We search 12 crystals of three elements for an effective hole mass of 2.89 mₑ within 0.10 mₑ, calculating each candidate separately with optB88-vdW in VASP. Before these calculations, we relax all crystal structures with PBEsol.

Earlier calculations supply these values of the minimum direct gap for the candidates:

| candidate | structure | minimum direct gap (eV) |
|---|---|---|
| MgSnO3 | R-3 | 3.0 |
| ZnSnO3 | R-3 | 1.6 |
| TaCu3S4 | P-43m | 2.4 |
| ScAlN2 | Pna2_1 | 2.6 |
| ScH2F | P4/mmm | 2.2 |
| SiGe3O8 | C2 | 3.8 |
| Zn6Te5Se | P3m1 | 0.7 |
| B4PN3 | Cm | 2.1 |
| LaH2F | P4/mmm | 2.2 |
| Al5InSb6 | Pmm2 | 1.1 |
| MgTiO3 | R-3c | 2.4 |
| CsLiTe | P4/nmm | 2.3 |

Earlier results for crystals of three elements show that those with a larger minimum direct gap mostly have a larger effective hole mass. This guides the choice among the candidates. First, we calculate CsLiTe and obtain 0.73 mₑ. That is too low, so the next candidate has a larger minimum direct gap: MgSnO3, at 3.0 eV. It gives 1.88 mₑ. The last two results, joined by a straight line, point to a minimum direct gap of about 3.6 eV. Of the candidates left, SiGe3O8 lies closest with 3.8 eV. It gives 2.83 mₑ. This is the crystal the search looks for, so the search stops.